Our aim was to identify, among 9 crystals that contain carbon, a crystal with a formation energy of 0.303 eV/atom to within 0.070 eV/atom. Each candidate's formation energy was calculated in turn with RPA@r2SCAN in VASP 6.6.1. The geometries entering these calculations come from an earlier relaxation with HSE06+D3. For each candidate we already had the mean atomic mass, as shown in the following table.

| candidate | structure | mean atomic mass (u) |
|---|---|---|
| AuCN | P6mm | 74.33 |
| CO2 | rutile | 14.67 |
| CO2 | Pbcn | 14.67 |
| CS2 | rutile | 25.38 |
| CO2 | Pnma | 14.67 |
| CuCN | P6mm | 29.85 |
| CO2 | Cmce | 14.67 |
| AgCN | P6mm | 44.63 |
| CO2 | P4_2/mnm | 14.67 |

Among crystals that contain carbon, a higher mean atomic mass has generally gone together with a higher formation energy in earlier results, so the search was steered accordingly.

We began with CO2 (Pbcn) and obtained a formation energy of −1.369 eV/atom. The result was too low. We therefore chose a candidate with a higher mean atomic mass, AgCN with 44.63 u, and obtained 0.493 eV/atom. This is too high, so we turned next to a crystal with a lower mean atomic mass, namely CuCN, whose mean atomic mass is 29.85 u. It gave 0.338 eV/atom. That matches the target of 0.303 eV/atom, and the search was complete.